We have 14 crystals of four elements. We want one whose minimum direct gap is 3.2 eV, give or take 0.2 eV. The minimum direct gap comes from HSE06 calculations in VASP 6.6.1, one crystal after another. The structures used here come from an earlier relaxation with r2SCAN.

The table below gives the mean atomic mass of all candidates. These values are known beforehand.

```
candidate           mean atomic mass (u)
Ge6Te2Se3S (C2/m)                  80.00
InCu2BTe4 (I-4)                    95.39
MgZn2CdS4 (Cm)                     49.46
BaScGeF (P4/nmm)                   68.48
ZnCu2GeTe4 (Ama2)                  96.94
LaYMgO4 (I4mm)                     45.16
Zn2Cd2TeS3 (R3m)                   72.42
ZnCd2Hg3Te6 (P3m1)                138.13
ZrSi2GeO8 (Pm)                     29.00
AlIn2SbAs2 (I-4m2)                 88.04
AlGaBN3 (P3m1)                     24.92
K2AuSbCl6 (Fm-3m)                  60.96
Cd5TeSeS3 (R3m)                    86.48
Al2InSbP2 (Imm2)                   58.75
```

Earlier results for crystals of four elements show that a higher mean atomic mass mostly goes with a smaller minimum direct gap. This guides the choice.

We start with LaYMgO4. The result is 4.3 eV.

The result is above the target. Next: a crystal with a higher mean atomic mass, namely BaScGeF (68.48 u). Result: 1.4 eV.

A straight line through the last two results reaches the target at a mean atomic mass near 54.01 u. The closest candidate still left is MgZn2CdS4 (49.46 u), which gives 3.1 eV.

The result is within the tolerance of the target. We have found the crystal.